The aim is to find the pressure that brings the lattice parameter c of CSO (R3m) to 5.61 Å with a tolerance of 0.02 Å. Calculations are carried out at the HSE06+D3 level in VASP 6.6.1. Runs are available exclusively at 0, 1.5, 3 and 4.5 GPa, and no intermediate settings were examined.

An initial run at 0 GPa yields 5.89 Å. The present value is too high. Because pressure usually shortens the lattice parameters, the appropriate next setting is 3 GPa, and this yields 5.60 Å. Agreement with 5.61 Å is thus achieved within the tolerance, concluding the search after two runs. Interpolating between the calculated points, the target of 5.61 Å itself would be attained at about 2.90 GPa.